### The pressure of As (diamond) and the volume per atom that delivers it

We set out to find which volume per atom gives As (diamond) a pressure of −1.5 GPa, within 0.3 GPa, by calculating with RPBE in VASP 6.6.1. Any answer has to come from a short list, since runs are available at 27.191, 28.373, 30.737 and 31.918 Å³ and nowhere in between.

We begin at 31.918 Å³, which yields −2.9 GPa. So far the value is too low. Since a smaller volume means a higher pressure, the next setting to try is 28.373 Å³, which gives 1.8 GPa.

A linear estimate from the last two runs points to roughly 30.9 Å³, so the next run is at 30.737 Å³, the nearest available, giving −1.6 GPa. That lies within the tolerance, and no further runs are needed.

The table that follows brings together every run mentioned so far, in the order in which it was made.

| volume per atom (Å³) | pressure (GPa) |
|---|---|
| 31.918 | −2.9 |
| 28.373 | 1.8 |
| 30.737 | −1.6 |